Finding the biaxial strain in the (001) plane that gives RuO2 (rutile) a chosen mean nearest-neighbour distance

Task: find the biaxial strain in the (001) plane at which RuO2 (rutile) has a mean nearest-neighbour distance of 1.9591 Å, give or take 0.0020 Å. Each run uses PBEsol in Quantum ESPRESSO 7.5. Bear in mind that the runs are limited to -1, 0, +1 and +2 %.

The first run is at +1 %. It gives 1.9467 Å. The current value is too low. It is known that stretching a crystal usually moves its atoms apart. This points towards +2 %, which gives 1.9587 Å. The result falls within the tolerance. No further runs are needed.